We looked for a crystal with a mean nearest-neighbour distance of 1.97 Å, give or take 0.04 Å, among 10 crystals of four elements. Candidates were calculated one by one with PBE in VASP. Here is the mean atomic mass of every candidate, known beforehand:

| candidate | structure | mean atomic mass (u) |
|---|---|---|
| Sr5SbP2O12 | P2/m | 40.69 |
| Cs3BiSbBr9 | P3m1 | 103.47 |
| W2MoTeO12 | P1 | 48.95 |
| VGaSb4S10 | Cm | 58.02 |
| MnCrSO | Pm | 38.75 |
| Co2Ni2SiGe | P-6m2 | 55.99 |
| CsCrP2Te7 | C2 | 103.64 |
| Cs2MnPtI6 | P-3m1 | 127.72 |
| CoNiSi2Ge2 | P4mm | 53.18 |
| La2VNiO6 | P4/mmm | 48.34 |

For crystals of four elements, earlier results point to a rule: a higher mean atomic mass usually means a larger mean nearest-neighbour distance. That guides the choice of candidates. First up is Co2Ni2SiGe. Its mean nearest-neighbour distance comes out at 2.34 Å. Since that is too high, we pick Sr5SbP2O12, whose mean atomic mass is lower at 40.69 u. Its result is 1.97 Å. This crystal is the one we were after, and the search ends.